For Si5GeN8 (R-3m), which biaxial strain in the (0001) plane brings the density to 4.50 g/cm³, within 0.01 g/cm³? Each trial is a PET-OMat-S calculation in UPET. The available settings are -3, -2, -1 and 0 %. There are no runs at any other setting.

Starting point: 0 %, which gives 4.42 g/cm³. Current value: too low. The physics says that stretching a crystal usually lowers its density, so the next setting is -1 %, and it yields 4.50 g/cm³. That is within the tolerance, so the search stops here.